We want a crystal with an elastic constant C11 of 98 GPa, to within 10 GPa, from a list of 10 crystals of two elements. The calculations, with vdW-DF-C09 in SIESTA 5.4.2, go one candidate at a time. Previous calculations have established the mean nearest-neighbour distance of every candidate. These values are collected in the following table.

\begin{tabular}{lr}
\hline
candidate & mean nearest-neighbour distance (Å) \\
\hline
Ni3Pt (Cu3Au type) & 2.5500 \\
AgSn (CsCl type) & 3.0396 \\
Na2O (Pn-3m) & 2.1732 \\
RuO2 (Pa-3) & 1.9790 \\
Li3Sb (Fm-3m) & 2.8360 \\
PtSe2 (CdI2 type) & 2.5443 \\
NbTe2 (P6\_3/mmc) & 2.8106 \\
SnS2 (CdI2 type) & 2.6050 \\
CuO (rock salt) & 2.0933 \\
Li3Bi (Fm-3m) & 2.9089 \\
\hline
\end{tabular}

Previous results for crystals of two elements point to a pattern. Those with a larger mean nearest-neighbour distance tend to have a lower elastic constant C11, and this pattern steers the search. For Ni3Pt, tried first, the elastic constant C11 is 320 GPa. This is too high, so the next candidate should have a larger mean nearest-neighbour distance: AgSn, with 3.0396 Å. It gives 76 GPa. A linear estimate from the two latest results suggests a mean nearest-neighbour distance of roughly 2.9955 Å. Among those not yet tried, Li3Bi is nearest, with 2.9089 Å. Its result is 43 GPa. The rule of thumb does not hold for Li3Bi, whose result moved away from the target. Other things besides the mean nearest-neighbour distance matter, so the search continues. To bring the value up toward the target, we take NbTe2, with a smaller mean nearest-neighbour distance of 2.8106 Å. Its result is 101 GPa. With this, the target of 98 GPa is met within the tolerance, and the search among the crystals is over.